Which of the 10 point defects in crystals that contain boron reaches a substitution energy of 1.3 eV, within 0.2 eV? To answer this, r2SCAN calculations in the unnamed code are run for one candidate at a time.

Listed below is the change in volume per atom of every candidate, as obtained in earlier calculations.

<table>
<tr><th>candidate</th><th>crystal structure</th><th>defect</th><th>change in volume (%)</th></tr>
<tr><td>Mo3B2</td><td>P4/mbm</td><td>Cr-doped, cell of 30 atoms</td><td>-1.23</td></tr>
<tr><td>B</td><td>R-3m</td><td>Ge-doped, cell of 48 atoms</td><td>3.28</td></tr>
<tr><td>FeCo3B4</td><td>Pm</td><td>Mn-doped, cell of 32 atoms</td><td>0.81</td></tr>
<tr><td>ScB2</td><td>P6/mmm</td><td>C-doped, cell of 24 atoms</td><td>-1.55</td></tr>
<tr><td>AlB2</td><td>P6/mmm</td><td>Sn-doped, cell of 24 atoms</td><td>6.28</td></tr>
<tr><td>MoB2</td><td>R-3m</td><td>W-doped, cell of 24 atoms</td><td>0.01</td></tr>
<tr><td>TiB2</td><td>P6/mmm</td><td>Zr-doped, cell of 54 atoms</td><td>1.31</td></tr>
<tr><td>RuB2</td><td>Pmmn</td><td>Al-doped, cell of 24 atoms</td><td>4.68</td></tr>
<tr><td>TaB2</td><td>P6/mmm</td><td>V-doped, cell of 24 atoms</td><td>-1.54</td></tr>
<tr><td>UReB4</td><td>Cmmm</td><td>Nb-doped, cell of 24 atoms</td><td>-2.13</td></tr>
</table>

The choice draws on earlier results for point defects in crystals that contain boron: those with a larger change in volume per atom mostly show a higher substitution energy.

The first candidate is Al-doped RuB2, with a substitution energy of 1.9 eV.

With the result too high, Ge-doped B is chosen for its smaller change in volume per atom of 3.28 %. It yields 4.6 eV.

This does not follow the rule of thumb: Ge-doped B lies further from the target than before, so more than the change in volume per atom is involved. The search continues. With the result too high, Nb-doped UReB4 is chosen for its smaller change in volume per atom of -2.13 %. It yields 1.4 eV.

After three runs, Nb-doped UReB4 reaches 1.4 eV and so meets the target of 1.3 eV.